**A search of crystals that contain niobium for a prescribed formation energy**

Among 15 crystals that contain niobium, one is sought whose formation energy equals -0.5475 eV/atom to within 0.0600 eV/atom. Candidates are calculated in turn with PET-OMAD-S, using UPET. For each of the candidates, the volume per atom is already known from previous calculations and is shown below.

| candidate | volume per atom (Å³) |
|---|---|
| Nb3Ge (Cu3Au type) | 16.676 |
| NbMo3N4 (P-3m1) | 9.986 |
| Nb4PC2S (P-6m2) | 13.371 |
| NbSi2 (P6_422) | 14.403 |
| NbAs (rock salt) | 17.875 |
| Zr2NbC2N (P-3m1) | 11.811 |
| TaNb2CN2 (P-6m2) | 10.866 |
| TaNbVN3 (P3m1) | 9.955 |
| Nb3V3CN5 (Cm) | 9.506 |
| Zr3NbN4 (Cmmm) | 11.445 |
| NbPtSi2 (Pmmm) | 14.282 |
| Nb2Cd3P4 (P-43m) | 21.434 |
| Zr2Nb4C3 (P-3m1) | 14.685 |
| Ba2TiNbS6 (P-3m1) | 22.301 |
| NbWMoSi6 (Fmm2) | 13.676 |

Earlier results for crystals that contain niobium show that those with a larger volume per atom mostly have a higher formation energy. This guides the choice of candidates.

The first candidate is Nb4PC2S, for which the formation energy comes out as -0.9087 eV/atom. Being too low, this result points to a crystal with a larger volume per atom. The choice falls on Nb3Ge (16.676 Å³), which yields -0.2211 eV/atom. A straight line through the last two results places the target at a volume per atom of about 15.107 Å³. Of the remaining candidates, Zr2Nb4C3 comes nearest (14.685 Å³), and it gives -0.5700 eV/atom. Its value lies within the tolerance, and this crystal is accordingly the one that was sought. The search required three runs.